I was looking for one among 13 crystals that contain arsenic with a band gap of 1.35 eV, to within 0.06 eV. Each candidate was calculated in turn in GPAW 26.7.0 using MS2. All structures had been relaxed with PBEsol first, and the calculations here were done on those. Here is the mean atomic mass for each candidate, which was known beforehand.

| candidate | mean atomic mass (u) |
|---|---|
| Mg2AsI (R3m) | 62.6 |
| CaCo2As2 (I4/mmm) | 61.6 |
| NbAs (I4_1md) | 83.9 |
| In3SbAs2 (I-4m2) | 102.7 |
| Ca3Ag3As2P (P-62m) | 69.4 |
| Al4SbAs3 (Cm) | 56.8 |
| AlBBiAs (R3m) | 80.4 |
| CeIrAs (P6_3/mmc) | 135.8 |
| Ga2AsP (R3m) | 61.3 |
| AlGaIn3As2P3 (Pm) | 68.4 |
| GaAlAs2 (Cm) | 61.6 |
| GaInAsP (Cm) | 72.6 |
| Al3GaSbAs3 (Pmm2) | 62.1 |

Among crystals that contain arsenic, earlier results showed mean atomic mass and band gap mostly moving in opposite directions: a higher mean atomic mass usually meant a smaller band gap. This guided the choice. I started with CeIrAs, which gave 0.00 eV. Too low, so I moved to a lower mean atomic mass and tried NbAs, whose mean atomic mass is 83.9 u. The result was 0.00 eV. That was too low, so I took a crystal with a lower mean atomic mass next: Al4SbAs3, with a mean atomic mass of 56.8 u. It gave 1.33 eV. That matched the target of 1.35 eV within the tolerance, which made this crystal the answer.